The question is which of 11 films that contain germanium reaches an ionisation energy of 4.74 eV to within 0.05 eV. Candidates are calculated one after another with PBE in GPAW 26.7.0.

Earlier calculations give the following values of band gap for the candidates.

```
candidate,crystal structure,film,band gap (eV)
Si3Ge2(001),C2/m,"5.4 Å, H-capped",2.11
Si3Ge5C2(010),Cm,3.7 Å,0.69
GePbSe2(110),P4/mmm,6.0 Å,0.99
CsGeBr2Cl(010),Cm,16.0 Å,2.29
Si3Ge2Sn(11-20),P3m1,"4.1 Å, H-capped",2.03
Si2Ge(11-20),P3m1,"3.9 Å, H-capped",2.13
SiGe5(100),I-4m2,"8.1 Å, H-capped",1.03
Si4GeSn(100),Imm2,"6.0 Å, H-capped",1.12
Ge4SnC(11-20),P3m1,7.8 Å,0.17
ZnGeN2(11-20),P3m1,4.8 Å,0.46
SiGe(110),zinc blende,"17.8 Å, H-capped",0.88
```

Among films that contain germanium, earlier calculations indicate that a larger band gap usually goes with a higher ionisation energy, and the search is guided accordingly. The search starts with GePbSe2(110), which gives 4.40 eV. This is too low, so a crystal with a larger band gap is taken next: Si4GeSn(100), with 1.12 eV. It gives 4.59 eV. The result falls short of the target. The next candidate therefore has a larger band gap: Si3Ge2Sn(11-20) (2.03 eV), which gives 5.04 eV. No crystal was found to meet the target of 4.74 eV. According to the rule governing the search and the values obtained so far, the required band gap lies between 1.12 eV and 2.03 eV, and none of the untried candidates lies within that span. Closest recorded value: 4.59 eV, for Si4GeSn(100).